Setting the density of WMoN2 (P-3m1) by biaxial strain in the (10-10) plane

Sought here is the biaxial strain in the (10-10) plane at which WMoN2 (P-3m1) attains a density of 12.321 g/cm³, within 0.020 g/cm³, as calculated with PBE in VASP 6.6.1. For this search, the permitted settings are 0, +0.8, +1.6 and +2.4 % and no others.

The search begins at 0 %, which gives 12.573 g/cm³. Because stretching a crystal usually lowers its density, a value that is too high calls for a move toward +0.8 %. The run there gives 12.442 g/cm³. According to a straight line through the last two runs, about +1.54 % should meet the target. The run at +1.6 %, the closest setting, gives 12.310 g/cm³. Since the result falls within the tolerance of the target, the search ends.